Searching among crystals of space group P6_3mc that contain sulfur for a target refractive index

This search goes through 8 crystals of space group P6_3mc that contain sulfur looking for a refractive index of 2.580 (tolerance 0.020). Each candidate is calculated on its own, using PBEsol in VASP 6.6.1. From earlier calculations we already know the minimum direct gap for every candidate. Here they are:

| candidate | minimum direct gap (eV) |
|---|---|
| ZnBeS2 | 3.158 |
| Mg2SeS | 2.648 |
| Zn3SeS2 | 1.557 |
| LiCSN | 4.414 |
| ZnS | 2.122 |
| Zn2SeS | 1.442 |
| CuCSN | 2.295 |
| MgS | 3.325 |

For crystals of space group P6_3mc that contain sulfur, past results show minimum direct gap and refractive index mostly moving in opposite directions: a larger minimum direct gap, a lower refractive index. That steers the search.

Run 1 is CuCSN, and the refractive index comes out as 2.232. Too low, so we chose Zn2SeS, with a smaller minimum direct gap of 1.442 eV. It gives 2.581. So this crystal is the one the search was after. Done after two runs.